The Young's modulus of crystals of three elements and the search for a prescribed value

One of 14 crystals of three elements with a Young's modulus of 44.8 GPa, within a tolerance of 10.0 GPa, is sought. The candidates are calculated in turn with BEEF-vdW, using VASP. The table below lists the volume per atom of the candidates, as obtained in earlier calculations.

```
candidate,structure,volume per atom (Å³)
ZnFeCo2,Heusler,11.7
Pb2SeS3,Fmm2,25.8
ScAuTe2,R-3m,34.0
MgHf3N4,Pm-3m,11.4
Sr2PbO4,I4/mmm,17.1
W2SiGe3,Amm2,15.0
TiCr3N4,Pm-3m,9.2
Y3AlO,Pm-3m,21.3
Pt4SeS3,Pm-3m,17.1
CuPd2Ge,Heusler,14.7
Pt4Se3S,Pm-3m,18.4
RuSiO4,Cmmm,9.4
Sr2SiO4,I4/mmm,12.5
Hf3CuN4,Pm-3m,11.4
```

For crystals of three elements, a larger volume per atom has mostly been found to go with a lower Young's modulus in earlier results, and the choice of the next candidate is guided accordingly.

A value of 350.7 GPa results for Hf3CuN4, the first candidate.

The value is too high. The next candidate is therefore Pb2SeS3, whose volume per atom is larger, at 25.8 Å³, and for which 50.8 GPa is obtained.

Since this value lies within the tolerance, the crystal is identified as the one that was sought, two runs having been made in all.